At what biaxial strain in the (0001) plane does the mean nearest-neighbour distance of MoSnSe2S2 (P3m1) equal 2.621 Å to within 0.001 Å? This is determined by rVV10 calculations in the unnamed plane-wave code. Calculations are available only at the following settings: -0.75, 0, +0.75 and +1.5 %.

A first calculation at 0 % returns 2.612 Å.

The current result is too low, and stretching a crystal usually moves its atoms apart. The search therefore moves to +1.5 %. Result: 2.621 Å. With this result the target of 2.621 Å is reached within the tolerance, and the search stops.